# Finding the biaxial strain in its plane at which Sb4Se3S3 (single layer) reaches a wanted band gap

We look for the biaxial strain in its plane at which Sb4Se3S3 (single layer) has a band gap of 0.99 eV (to within 0.01 eV), using SCAN in VASP 6.6.1. The crystal structures were relaxed beforehand with r2SCAN. Runs can be performed at 0, +1, +2 and +4 %, but not at any intermediate setting.

The first calculation, at 0 %, yields 1.19 eV.

The first run used an end setting of the range and gave a value that is too high, so only settings on one side remain. We therefore continue with +1 %, which gives 1.16 eV.

We moved in the right direction but fell short, and try +2 % next. It gives 1.11 eV.

Fitting a straight line to the last two runs gives about +4.4 %. Running at +4 %, the nearest setting, yields 0.98 eV.

The result falls within the tolerance, and no further runs are needed.